## Dependence of the lattice parameter c of Hf2SnO6 (P-3m1) on pressure

The pressure required for the lattice parameter c of Hf2SnO6 (P-3m1) to reach 8.893 Å, within a tolerance of 0.007 Å, is located by a series of PBEsol runs in VASP 6.6.1. The search was confined to the discrete settings 0, 2.5, 5, 7.5 and 10 GPa.

The search is started at 7.5 GPa, where 8.828 Å is obtained. 2.5 GPa was tried next, because the value so far was too low and pressure usually shortens the lattice parameters. It gave 8.895 Å. The target of 8.893 Å is thus met within the tolerance, and no further runs were required. By interpolating between the calculated points, a value of precisely 8.893 Å is expected near 2.65 GPa.